Here we search for the share of Ge replaced by Si that gives ZnGeP2 (P-4m2) a band gap of 0.97 eV, within 0.03 eV. Each run is a calculation with r2SCAN-L in VASP. A different method, HSE06, was used earlier to relax the crystal structures. Only the settings 0, 33.3, 66.7 and 100 % can be used for the runs, so we have to pick from this list.

We start at 33.3 % and get 0.55 eV. Since the value is too low and we do not yet know which way to go, we add a run at 0 %, which gives 0.37 eV. The last step went the wrong way, so the next run is at 100 %, on the other side. It gives 0.98 eV. Good, that lies within the tolerance of the target value. The search ends here. For exactly 0.97 eV, interpolation between the runs gives a setting of about 98.4 %.